The task was to identify which of 12 crystals of space group I-42m has a band gap of 2.09 eV within 0.10 eV. The band gap was computed successively for individual candidates with AM05 in VASP 6.6.1. The crystal structures had previously been relaxed with r2SCAN. The candidates and their previously known mean atomic mass are as follows.

```
candidate   mean atomic mass (u)
FeCu2SnSe4                  77.2
KNa2SbS4                    41.9
SrHfAl2O6                   41.6
Cu2HgSnSe4                  95.3
SrTiAl2O6                   28.5
LaLuTi2O6                   50.6
Cu2HgSnS4                   71.8
SrZrAl2O6                   32.9
ZrHf2SnS8                   68.6
SrCaTi2O6                   31.9
BaNbAl2O6                   38.0
LaLuAl2O6                   46.4
```

The choice of candidates was guided by earlier results for crystals of space group I-42m, in which a higher mean atomic mass mostly goes with a smaller band gap.

The search started with SrZrAl2O6, whose band gap comes out as 2.81 eV. To lower the result, we selected a crystal with a higher mean atomic mass: KNa2SbS4, at 41.9 u. Its calculation yields 2.10 eV. This agrees with the target of 2.09 eV within the tolerance, so this crystal is the one sought, identified after two runs.